### Screening crystals of space group R-3 for a wanted minimum direct gap

We have 13 crystals of space group R-3 and want the one whose minimum direct gap is 3.70 eV, within 0.10 eV. Each candidate gets its own PBEsol calculation in ABINIT, one after another. All crystal structures had been relaxed with PBE before these calculations were run. To guide the choice, this is the mean atomic mass of every candidate, already known:

\begin{tabular}{lr}
\hline
candidate & mean atomic mass (u) \\
\hline
Ba2TaBiO6 & 76 \\
Li8PbO6 & 24 \\
Al2O3 & 20 \\
Li2TaNbO6 & 38 \\
BaTiO3 & 47 \\
MgGeO3 & 29 \\
TaAg2SbO6 & 61 \\
AlGaF6 & 26 \\
MgTiO3 & 24 \\
MgSiO3 & 20 \\
Li8HfO6 & 22 \\
MgSnO3 & 38 \\
AlGaO3 & 29 \\
\hline
\end{tabular}

Among earlier results for crystals of space group R-3, those with a higher mean atomic mass mostly have a smaller minimum direct gap, so that is what guides the choice here.

Our first pick is Li2TaNbO6. It comes out at 2.90 eV. The value is too low. The next choice is therefore MgGeO3, which has a lower mean atomic mass of 29 u, and its result is 3.74 eV. So this is the crystal we were looking for.